## Tuning the mean nearest-neighbour distance of Zn4SeS3 (Amm2) by share of S replaced by Te

Objective: find the share of S replaced by Te at which the mean nearest-neighbour distance of Zn4SeS3 (Amm2) reaches 2.3370 Å within 0.0100 Å. Each run is a PET-OMAD-S calculation in UPET 0.3.1. Runs are available only at the following settings: 0, 33.3, 66.7 and 100 %.

At 33.3 %, the calculated value is 2.3731 Å. This is above the target. One run does not show in which direction to move, so a second run is made at 0 %. It gives 2.3327 Å. This is within the tolerance, and the search ends.